At which pressure does the density of Cd3BiAs2N (P-6m2) equal 6.38 g/cm³, within 0.03 g/cm³? The question is answered by PBE calculations in SIESTA. The setting can take only the values 0, 1.5, 3, 4.5 and 6 GPa, and no others are available for calculation.

The search begins at 0 GPa, where the result is 6.12 g/cm³.

At this stage the result was too low. It is known that pressure raises the density. Accordingly, the search moved to 3 GPa, where the calculated value was 6.44 g/cm³.

The results at 0 GPa and 3 GPa bracket the target. The intermediate setting 1.5 GPa gives 6.29 g/cm³.

For 3 GPa the result was 6.44 g/cm³, the closest obtained to the target of 6.38 g/cm³. It nevertheless lies outside the tolerance, as does the result for the other neighbouring setting, and no setting between 1.5 GPa and 3 GPa is available. Linear interpolation between them gives about 2.4 GPa.

The runs described above are listed in the following table in the order in which they were carried out.

```
pressure (GPa)  density (g/cm³)
0                          6.12
3                          6.44
1.5                        6.29
```